For AlIn5P6 (Pmm2), find the share of P replaced by As that gives a mean nearest-neighbour distance of 2.5590 Å, within 0.0050 Å. Method PBEsol, program VASP. The settings are limited to 0, 33.3, 66.7, 83.3 and 100 %.

The first setting, 33.3 %, gives 2.4985 Å.

Too low, and the direction is not yet known, so a second run at 83.3 %: 2.5564 Å. This lies within tolerance. No further runs are needed.